Screening crystals that contain indium for a target band gap

The aim is to find, among 10 crystals that contain indium, a crystal whose band gap is 0.58 eV, to within 0.04 eV. Candidates are calculated one after the other using LDA in SIESTA 5.4.2. The mean atomic mass of each candidate is already known and listed below.

```
candidate,mean atomic mass (u)
InAuO (P4/mmm),109.3
Al2GaIn3Sb6 (Cm),99.9
InBiSe3 (R3m),112.1
Al2Ga3InN6 (P3m1),38.5
InTlBi2 (P4/mmm),184.3
In2Sn (antifluorite),116.1
AlInP2 (R3m),50.9
BaInP (I4_1md),94.4
YIn5N6 (P-3m1),62.3
InCu5 (Pmm2),72.1
```

Earlier results for crystals that contain indium show that those with a higher mean atomic mass mostly have a smaller band gap, which helps guide the choice.

Starting with Al2Ga3InN6, the calculation gives 1.10 eV. That is above the target. Next comes BaInP, with a higher mean atomic mass of 94.4 u, and it gives 0.00 eV. Drawing a straight line through the two latest results, the target should lie near a mean atomic mass of 64.9 u. The closest remaining candidate is YIn5N6 (62.3 u), which yields 0.56 eV. The result falls within the tolerance, so this crystal is the answer and no more candidates need checking.